The task is to identify which of 14 aluminium-doped crystals reaches a substitution energy of 0.67 eV within 0.06 eV. Calculations with PBEsol in GPAW 26.7.0 treat one candidate at a time. Earlier calculations give the change in volume per atom of each candidate, listed in the following table.

| candidate | crystal structure | defect | change in volume (%) |
|---|---|---|---|
| ZnSiH2O4 | Pm | Al-doped, cell of 32 atoms | 0.630 |
| Li2GePbS4 | I-42m | Al-doped, cell of 32 atoms | -0.264 |
| Si5Sn | P3m1 | Al-doped, cell of 36 atoms | 0.270 |
| Si7Ge6C | R3 | Al-doped, cell of 28 atoms | 0.642 |
| ZrNiSn | I-4m2 | Al-doped, −1% biaxial strain in the (001) plane, cell of 24 atoms | -0.238 |
| Si3Ge | Amm2 | Al-doped, +0.75% biaxial strain in the (11-20) plane, cell of 32 atoms | -0.132 |
| GaN | Cmc2_1 | Al-doped, +1.2% biaxial strain in the (11-20) plane, cell of 32 atoms | -0.420 |
| SiGe | wurtzite | Al-doped, cell of 36 atoms | 0.532 |
| GaInAu | half-Heusler | Al-doped, cell of 24 atoms | -1.765 |
| SiC | P6_3mc | Al-doped, +1% biaxial strain in the (0001) plane, cell of 32 atoms | 0.597 |
| Ge | Ia-3 | Al-doped, cell of 32 atoms | -0.201 |
| LiGaTe2 | I-42d | Al-doped, cell of 40 atoms | 0.049 |
| BaGa2H2 | P-3m1 | Al-doped, cell of 30 atoms | 0.378 |
| Hf3Ge2 | P4/mbm | Al-doped, cell of 30 atoms | 0.357 |

Within aluminium-doped crystals, earlier results link a larger change in volume per atom to a higher substitution energy in most cases. The candidates are chosen accordingly.

For Al-doped LiGaTe2, the first candidate, the calculation gives -0.30 eV.

The result lies below the target. The search therefore moves to Al-doped Si7Ge6C, whose change in volume per atom is larger at 0.642 %, and obtains 0.72 eV.

The crystal therefore meets the requirement, and no further candidate is examined.